For TlSnF3 (cubic perovskite), we want to find the pressure at which the lattice parameter a comes to 4.613 Å, within 0.007 Å. We answer this with calculations using PBE in VASP 6.6.1. Before we look for an answer, keep in mind that calculations can only be run at a fixed set of settings, namely 0, 1.5, 3 and 4.5 GPa.

To start, we run the calculation at 1.5 GPa. It gives 4.662 Å.

Let us use what we know from physics. The current value is too high, and pressure usually shortens the lattice parameters. That points us toward 3 GPa, and the calculation gives 4.618 Å. That result lies within the tolerance, and we can stop here. The search took two runs.